A screen of crystals that contain zirconium for a chosen entropy at 298 K

We sought, among 13 crystals that contain zirconium, one with an entropy at 298 K of 15 J/(K·mol of atoms), within 1 J/(K·mol of atoms). The entropy at 298 K was calculated for one candidate at a time, using PET-OMAD-S in UPET. Known values of the mean atomic mass for all candidates are given in the following table.

| candidate | structure | mean atomic mass (u) |
|---|---|---|
| ZrHfC2 | P4/mmm | 73 |
| Zr4CN3 | Pm-3m | 52 |
| ZrIrSi3 | I4mm | 74 |
| ZrHf3C4 | Pm-3m | 84 |
| ZrCO4 | I4_1/amd | 28 |
| ZrPdSn | half-Heusler | 105 |
| ZrCdAg2 | Heusler | 105 |
| ZrHfN2 | P-6m2 | 74 |
| ZrB | rock salt | 51 |
| ZrTi2C3 | Immm | 37 |
| Zr3InN4 | Pm-3m | 56 |
| Zr3HfNi4Sn4 | P-43m | 97 |
| Zr2TiN3 | I4/mmm | 45 |

Guided by earlier results for crystals that contain zirconium, candidates were chosen on the basis that a higher mean atomic mass mostly goes with a higher entropy at 298 K among them.

1. The first candidate, Zr3HfNi4Sn4, gives an entropy at 298 K of 32 J/(K·mol of atoms).
2. With the value above the target, we turned to ZrB, whose mean atomic mass is lower at 51 u, giving 20 J/(K·mol of atoms).
3. Assuming a linear relation between the last two points, the target corresponds to a mean atomic mass of roughly 32 u. Among the candidates left, ZrCO4 is closest at 28 u, and it yields 12 J/(K·mol of atoms).
4. From the last two results, a straight line meets the target at a mean atomic mass of roughly 37 u. Among those left, ZrTi2C3 is nearest with 37 u, and its result is 15 J/(K·mol of atoms).

With this result within the tolerance, the crystal meets the target of 15 J/(K·mol of atoms), and no further candidates were examined.